Goal: find the biaxial strain in the (0001) plane at which the volume per atom of SiGe4SnN8 (R3m) is 10.35 Å³, give or take 0.02 Å³. The calculations are done with PET-OMat-S+D3(BJ) in UPET 0.3.1. Only a fixed set of settings is available for runs, namely -1, -0.5, 0, +0.5 and +1 %.

Our first run is at 0 %, with a result of 10.26 Å³.

We know that stretching a crystal usually gives it more volume. With the current value too low, that points toward +0.5 %, which comes out at 10.35 Å³.

This is close enough to the target of 10.35 Å³, which ends the search after two runs.